# Electron affinity of MgZnSeS (P3m1) as a function of thickness of a film with (11-20) faces

At which thickness of a film with (11-20) faces does the electron affinity of MgZnSeS (P3m1) come to 3.332 eV, within 0.010 eV? Calculations with SCAN in VASP 6.6.1 give the answer. The crystal structures were relaxed beforehand with a different method, PBE. Calculations are available only at the following settings: 4.1, 6.1, 8.1 and 10.1 Å.

The first run, at 4.1 Å, gives 3.066 eV.

With the first run at the edge of the range and its value too low, there is just one direction left. We continue with 8.1 Å and obtain 3.338 eV. Since this is within the tolerance, the search is complete.